### Target density of Ti2Ta3V2C7 (R-3m): scan over biaxial strain in the (11-20) plane

Calculations with PBEsol in the unnamed code were run for Ti2Ta3V2C7 (R-3m) to find the biaxial strain in the (11-20) plane giving a density of 9.630 g/cm³, within 0.020 g/cm³. Calculations were possible only at -1.5, -0.75, 0, +0.75 and +1.5 %, so the search was restricted to these settings.

Starting at 0 %, the calculation returned 9.738 g/cm³.

The value at that point was too high. Since stretching a crystal usually lowers its density, the next run used +1.5 %, which gave 9.529 g/cm³.

A straight line through the last two runs reached the target at about +0.78 %. The nearest available setting was +0.75 %, which gave 9.633 g/cm³.

The value fell within the tolerance around the target of 9.630 g/cm³, which ended the search.